## Search over strain along [0001] under uniaxial stress for a set band gap of MoSe2 (P6_3/mmc)

Target: a band gap of 1.94 eV for MoSe2 (P6_3/mmc), within 0.01 eV. To get there, the strain along [0001] under uniaxial stress is changed and each run is calculated in VASP with r2SCAN0. Relaxation of the structures was done separately, with r2SCAN+D3(BJ), before the runs listed here. Runs can be done only at -3, -2, -1 and 0 %.

Starting at 0 %, the calculation gives 2.06 eV.

First run used the outermost setting, and the value was too high. That leaves settings on one side only. Next: -2 %, which gives 1.94 eV.

Target reached, and the search ends after two runs.